**Screening films that contain indium for a target band gap**

This search targets a band gap of 1.989 eV, within 0.060 eV, among 10 films that contain indium. Each candidate is calculated separately with PBE in Quantum ESPRESSO. Earlier calculations give the mean nearest-neighbour distance of each candidate:

```
candidate	crystal structure	film	mean nearest-neighbour distance (Å)
K2InTl(110)	F-43m	11.6 Å	3.215
In2AgSn(110)	P4/mmm	7.0 Å	3.070
Ga4InAs5(11-20)	R3m	4.1 Å	2.454
InBP2(11-20)	R3m	7.4 Å	2.096
ScInN2(11-20)	R-3m	8.2 Å	2.189
GaInAsP(010)	Pmc2_1	14.3 Å	2.477
InN(11-20)	wurtzite	9.0 Å	2.135
In5Au2(111)	–	8 Å, Au at the surface	2.997
VInO4(010)	P2/c	5.7 Å	1.800
YScInN3(11-20)	P3m1	5.0 Å	2.142
```

Prior data on films that contain indium link a larger mean nearest-neighbour distance with a smaller band gap in most cases. This relation directs the search.

We start with Ga4InAs5(11-20), which gives 1.510 eV.

The value is too low. Next comes InN(11-20), with a smaller mean nearest-neighbour distance of 2.135 Å, giving 0.383 eV.

The result for InN(11-20) moved away from the target, against the rule of thumb, so mean nearest-neighbour distance does not account for everything. Since the value lies below the target, we choose VInO4(010), a crystal with a smaller mean nearest-neighbour distance (1.800 Å). It returns 1.982 eV.

With the target of 1.989 eV met, this crystal is the one sought, found after three runs.